Determination of the pressure giving a set lattice parameter c for Al3Cu2Pt (Fmm2)

Question: at which pressure does the lattice parameter c of Al3Cu2Pt (Fmm2) reach 8.5793 Å, within 0.0070 Å? Answered by calculations with PBEsol in VASP 6.6.1. The admissible settings are 0, 1.5, 3 and 4.5 GPa, and no others.

At 0 GPa, the first run gives 8.6357 Å. Result so far: too high. Known relation: pressure usually shortens the lattice parameters. Next setting accordingly: 1.5 GPa. Value: 8.5983 Å. Since the last step did not go far enough, the next run is further on, at 3 GPa. Result: 8.5637 Å. No setting meets the target. The neighbouring settings 1.5 GPa and 3 GPa give results on either side of 8.5793 Å, but neither lies within the tolerance. The closer is 3 GPa, with 8.5637 Å. Linear interpolation between the two results reaches the target at about 2.3 GPa.